# On finding a specified mean nearest-neighbour distance among crystals that contain magnesium

The target is a mean nearest-neighbour distance of 2.525 Å, with a tolerance of 0.030 Å, and the candidates are 8 crystals that contain magnesium. Their mean nearest-neighbour distance is calculated individually with PBE in VASP.

Known values of the mean atomic mass for the candidates are as follows.

| candidate | mean atomic mass (u) |
|---|---|
| MgHfAl2O6 (Imm2) | 35.28 |
| LiMg6CrO8 (P4/mmm) | 20.80 |
| Mg2Zn4SeS5 (P3m1) | 45.78 |
| YbMg2BiSb (P3m1) | 110.48 |
| RbNaMg2F6 (P4/mmm) | 27.11 |
| Li2MgSn (Heusler) | 39.22 |
| MgO (P6_3/mmc) | 20.15 |
| MgTa2Au (Pmmm) | 145.79 |

The selection relies on a trend found earlier for crystals that contain magnesium: a higher mean atomic mass mostly accompanies a larger mean nearest-neighbour distance.

The first calculation, for MgHfAl2O6, yields a mean nearest-neighbour distance of 1.918 Å. The value lies below the target. Choosing a higher mean atomic mass, the next candidate is YbMg2BiSb at 110.48 u, giving 2.976 Å. The value lies above the target. Choosing a lower mean atomic mass, the next candidate is Mg2Zn4SeS5 at 45.78 u, giving 2.394 Å. The three runs made did not yield the wanted crystal. Its mean atomic mass is expected to lie between 45.78 u and 110.48 u, an estimate based on the results so far and on the rule that directed the search. Every untried candidate lies outside this interval. The closest value obtained was 2.394 Å, for Mg2Zn4SeS5.